**Which strain along [111] under uniaxial stress brings Mg2PdPt (Heusler) to the target density?**

The aim is to find the strain along [111] under uniaxial stress at which Mg2PdPt (Heusler) reaches a density of 9.055 g/cm³, to within 0.005 g/cm³. We use PBE calculations, run in VASP. We can only run the calculation at -1, -0.5, 0, +0.5 and +1 %.

The starting point is 0 %, with a result of 9.083 g/cm³.

So far the result is too high. We know that stretching a crystal usually lowers its density, and that points the search toward +0.5 %. The run with +0.5 % gave 9.058 g/cm³. That is inside the tolerance for a target of 9.055 g/cm³, so we stop after two runs.